Here the task is to find which thickness of a film with (0001) faces gives In2O3 (R-3c) a band gap of 3.007 eV, within 0.020 eV, and HSE06@PBE calculations in GPAW 26.7.0 do the work. Before any of this, the structures had been relaxed with a different method, PBEsol. We're limited here, because the only settings available for a run are 7.3, 9.7, 12.1 and 14.6 Å.

Beginning at 14.6 Å, the result is 2.626 eV. An extreme setting was tried first, and its value is too low. The search therefore moves to the remaining side, starting with 12.1 Å, which yields 2.678 eV. Right direction, not enough distance, so we push on to 9.7 Å, which gives 2.811 eV. The last step helped but fell short, so the next run is at 7.3 Å, further along. It gives 3.007 eV. So we have hit the target of 3.007 eV within the tolerance, and it took four runs in total.

If you want the whole sequence at a glance, every run so far is in the table below, in the order it was made.

| thickness (Å) | band gap (eV) |
|---|---|
| 14.6 | 2.626 |
| 12.1 | 2.678 |
| 9.7 | 2.811 |
| 7.3 | 3.007 |